Search among crystals of space group Cm for a given Young's modulus

The question is which of 12 crystals of space group Cm reaches a Young's modulus of 24 GPa, within 6 GPa. Candidates are calculated one after another using SevenNet-0 in SevenNet.

Formation energy of each candidate, from earlier calculations:

```
candidate       formation energy (eV/atom)
GaIn4Sb3As2                          -0.16
Al3SbAsP                             -0.42
Ti3Ta4C7                             -0.81
Y2SiGeO7                             -2.95
AlIn5As3N3                           -0.06
Zr2Sn2Te3SeS4                        -0.81
Al4In4P7N                            -0.36
Cd3Pb3Te3SeS2                        -0.44
Al2In3AsP4                           -0.37
Mg3Sc2Al3InO12                       -2.89
AlGa7SbP7                            -0.39
Ge3SnPb3C                             0.56
```

Among crystals of space group Cm, a higher formation energy has mostly gone with a lower Young's modulus in earlier results, so that guides which candidate to try.

First candidate: AlGa7SbP7, with a Young's modulus of 77 GPa. The value lies above the target. A higher formation energy is called for, and Ge3SnPb3C, at 0.56 eV/atom, gives 20 GPa. That matches the target of 24 GPa within the tolerance. Search done after two runs.